This search goes through 13 crystals that contain scandium to find one with a mean nearest-neighbour distance of 2.649 Å within 0.030 Å. The calculations use PET-OMat-S in UPET, one crystal at a time. The mean atomic mass of each candidate is already known and is listed in the following table.

| candidate | structure | mean atomic mass (u) |
|---|---|---|
| ScAlSeS2 | P2/m | 43.01 |
| ScAlGaInN4 | Imma | 39.06 |
| ScTaPb2S6 | Fm-3m | 83.27 |
| Cs2KScI6 | Fm-3m | 111.13 |
| ScCoRh | Imma | 68.93 |
| ScGa3N4 | Pm | 38.77 |
| SmScIr4 | F-43m | 160.70 |
| YSc6GaN8 | C2/m | 33.78 |
| ScTaInC | P-6m2 | 88.18 |
| YScN2 | P-3m1 | 40.47 |
| ScInSeS2 | P2/m | 60.57 |
| YSc3InN5 | Cmmm | 40.86 |
| Sc2InN3 | P2_1/m | 41.13 |

Among crystals that contain scandium, a higher mean atomic mass has mostly gone together with a larger mean nearest-neighbour distance in earlier results. The search uses this as a guide.

1. The search begins with YScN2. Its calculated mean nearest-neighbour distance is 2.351 Å.
2. The result lies below the target. We therefore move to a higher mean atomic mass and calculate ScCoRh (68.93 u), which yields 2.596 Å.
3. Following a straight line through the last two results, the target should lie near a mean atomic mass of 75.09 u. The closest remaining candidate, ScTaPb2S6 at 83.27 u, gives 2.629 Å.

It matches the target of 2.649 Å within the tolerance, and the search stops after three runs.